The question is at which biaxial strain in the (001) plane the band gap of Pb4SeS3 (Pm-3m) reaches 0.355 eV, within 0.009 eV. I answer it with PBEsol calculations in GPAW. The geometries had been relaxed with PBE before I ran these calculations. I can run the calculations only at the following settings: -1.2, 0, +1.2 and +2.4 %.

I begin with a run at 0 % and obtain 0.268 eV. With the value below the target and only one run done, I probe at −1.2 %. The result is 0.178 eV. The linear estimate from the last two runs is about +1.2 %. The closest setting is +1.2 %. It gives 0.316 eV. A straight line through the last two runs reaches the target at about +1.9 %. The nearest available setting is +2.4 %, which gives 0.351 eV. That meets the target of 0.355 eV within the tolerance, and the search ends after four runs.